Searching crystals that contain molybdenum for a target density

The search asks which of 12 crystals that contain molybdenum has a density of 6.896 g/cm³, within 0.300 g/cm³. The density is calculated with MACE-MPA-0 in MACE, one candidate at a time.

The known mean atomic masses of the candidates are given in the table that follows.

| candidate | structure | mean atomic mass (u) |
|---|---|---|
| AlWMo2N4 | Cm | 57.3 |
| Zr3MoSi2 | Fmm2 | 71.0 |
| MnMoP2 | P-3m1 | 53.2 |
| PtWMoSi3 | Amm2 | 93.2 |
| W5Mo2 | C2/m | 158.7 |
| CoRuWMo | Pmmm | 109.9 |
| Ta4NbMo | C2/m | 152.1 |
| W2MoTeO12 | Pmmm | 49.0 |
| TaMoO4 | P2_1/c | 56.8 |
| NbCo6Mo | P-6m2 | 67.8 |
| TiCu2Mo | P4mm | 67.7 |
| Nb3Mo3C4 | P4mm | 61.5 |

Among crystals that contain molybdenum, earlier results indicate that a higher mean atomic mass mostly goes with a higher density, so the search was steered by the mean atomic mass of each candidate.

For PtWMoSi3, the first crystal tried, the result is 10.824 g/cm³. Being above the target, this calls for a lower mean atomic mass. The next candidate is therefore W2MoTeO12, whose mean atomic mass of 49.0 u leads to 5.699 g/cm³. According to a linear estimate based on the last two results, a mean atomic mass of about 59.3 u should meet the target. Of the remaining candidates, AlWMo2N4 lies closest at 57.3 u, and the calculation returns 7.983 g/cm³. A straight line through the last two results puts the target at a mean atomic mass of about 53.3 u. Of the candidates left, MnMoP2 comes closest, with 53.2 u, and gives 6.699 g/cm³. With this the search ended, since this crystal meets the target of 6.896 g/cm³, after four runs in total.